Sought here is a crystal among 10 crystals of space group Pm with a longitudinal speed of sound of 5.900 km/s, within 0.100 km/s. Values come from PET-MAD-S 1.6 in UPET 0.3.1, one candidate at a time.

Listed below is the volume per atom for each candidate, taken from earlier calculations.

```
candidate	volume per atom (Å³)
HfTi7Si8	15.1
HfNb3Si2Ge2	16.3
Al2In2Sb2AsP	28.0
TiW2MoGe8	15.8
NbW2Mo	16.4
Pd3PtSi2Ge2	15.6
Al2Ga3In2BP8	20.4
Zn8Te3Se2S3	23.6
Al5InAs6	23.8
ZrTi3Si3Ge	15.9
```

The choice is guided by earlier results for crystals of space group Pm: where the volume per atom is larger, the longitudinal speed of sound is mostly lower. A first calculation, for HfTi7Si8, returns 7.214 km/s. Above target, so the search moves to a larger volume per atom: Al2Ga3In2BP8 at 20.4 Å³ gives 6.164 km/s. That is too high, so a crystal with a larger volume per atom is next: Zn8Te3Se2S3, whose volume per atom is 23.6 Å³. It gives 4.367 km/s. Between 20.4 Å³ and 23.6 Å³ is where the volume per atom of the wanted crystal should lie, judging by the results so far and the rule used for the search. No untried candidate lies in that range, so the search ends without a result. The closest value, 6.164 km/s, belongs to Al2Ga3In2BP8.